We wanted to find the pressure at which LiPtRhBi (F-43m) had a volume per atom of 15.88 Å³, give or take 0.06 Å³. For that we ran PBE in GPAW. Only the settings 0, 3, 6 and 9 GPa are admissible for the calculations.

We opened with a run at 0 GPa. It returned 17.07 Å³. Since pressure lowers the volume per atom, and our value was too high, we went to 6 GPa next. It came out at 16.26 Å³. Going by a straight line through the two latest results, the target sat at roughly 8.8 GPa. The closest setting on offer was 9 GPa, which came out at 15.92 Å³. That landed within the tolerance, which ended the search.